This entry records a search over number of layers for WSe2 (P6_3/mmc). The target is an ionisation energy of 5.000 eV, within 0.010 eV, and each run is an rVV10 calculation in the unnamed plane-wave code. The available runs cover 1, 2, 3 and 5 layers and nothing in between.

My first calculation is at 1 layer. It gives 5.220 eV. My first run used a setting at one end of the available range, and the value came out too high. That left only the settings on one side. I ran 2 layers next, and it gave 5.116 eV.

I go further in the same direction, to 5 layers, and obtain 4.996 eV. This result meets the target within the tolerance, and three runs were enough.